**Looking for the right formation energy among crystals of space group P4_2/nmc**

In this exercise, we search 8 crystals of space group P4_2/nmc for one with a formation energy of -3.39 eV/atom, to within 0.10 eV/atom. Each candidate is calculated separately with PBE in VASP. From earlier calculations we already know the volume per atom of every candidate. Here they are:

| candidate | volume per atom (Å³) |
|---|---|
| HfS2 | 20.4 |
| ErCo4B4 | 9.6 |
| HfO2 | 11.2 |
| ZrCo4C4 | 8.9 |
| ErFe4C4 | 9.0 |
| TmMn4C4 | 9.2 |
| TmCo4B4 | 9.6 |
| TiO2 | 10.2 |

We pick candidates with one trend in mind. In earlier results for crystals of space group P4_2/nmc, a larger volume per atom mostly came with a lower formation energy.

1. For TmCo4B4, our first candidate, the calculation gives -0.52 eV/atom.
2. Too high. Next is HfO2, whose volume per atom is larger, at 11.2 Å³. Its result is -3.51 eV/atom.
3. Fitting a straight line through the last two results, the target lies near a volume per atom of 11.1 Å³. So we try TiO2, with a volume per atom of 10.2 Å³, and obtain -2.93 eV/atom.

The search ends here without a hit. The rule that guided it, combined with what we computed, points to a volume per atom somewhere from 10.2 Å³ to 11.2 Å³. There is no untried candidate in that interval, so we stop. For the record, the closest result was the one for HfO2, at -3.51 eV/atom.